The aim is to find the biaxial strain in the (0001) plane at which Ge7Sn (P3m1) has a density of 4.968 g/cm³, to within 0.020 g/cm³. Calculations were performed with PBEsol using SIESTA 5.4.2. Calculations are available only at the following settings: -1.5, 0, +1.5 and +3 %.

Starting at 0 %, the value obtained is 5.227 g/cm³. As stretching a crystal usually lowers its density, and the value obtained so far was too high, the search continued with +1.5 %. The result was 5.103 g/cm³.

A linear estimate from the last two results places the target near +3.1 %. The closest setting, +3 %, gives 4.981 g/cm³. As the result falls within the tolerance, the search is complete.